For Cd2TeSe (R3m), we look for the share of Te replaced by S at which the density equals 5.3 g/cm³ within 0.1 g/cm³. Each run uses Stillinger-Weber in LAMMPS 22 Jul 2025. The setting must come from the list 0, 33.3, 66.7 and 100 %, as these are the only values at which a run is possible.

The first run, at 0 %, gives 5.8 g/cm³. An extreme setting starts the search, and its result exceeds the target. This leaves candidates on one side only. Among them, 33.3 % comes next and gives 5.7 g/cm³.

The last change points the right way without reaching the target, so we push on to 66.7 %. There we find 5.5 g/cm³. We continue in the same direction, since the last step does not go far enough, and run at 100 %. This gives 5.3 g/cm³. The value falls within the tolerance, which concludes the search.